**Crystals of two elements: screening for a given band gap**

Which of these 9 crystals of two elements has a band gap of 8.74 eV, within 0.30 eV? I calculated the band gap with HSE06+D3 in VASP 6.6.1, one candidate at a time.

For each candidate the mean atomic mass is already known and given here.

\begin{tabular}{lr}
\hline
candidate & mean atomic mass (u) \\
\hline
GaSe (P-6m2) & 74.35 \\
CO2 (Pa-3) & 14.67 \\
SnS2 (P2\_1/c) & 60.94 \\
In2Se3 (P-3m1) & 93.31 \\
SnSe2 (P6\_3mc) & 92.22 \\
SiF4 (C2/c) & 20.82 \\
PbO (Pbcm) & 111.60 \\
HfS3 (P2\_1/m) & 68.67 \\
ZrS2 (R-3m) & 51.78 \\
\hline
\end{tabular}

Earlier results for crystals of two elements show that those with a higher mean atomic mass mostly have a smaller band gap. I used this to guide the choice. The first candidate is HfS3, and its band gap comes out as 1.93 eV. To bring the value up I chose CO2, with a lower mean atomic mass (14.67 u). It gives 8.57 eV. This is the crystal I was looking for, so the search ends here.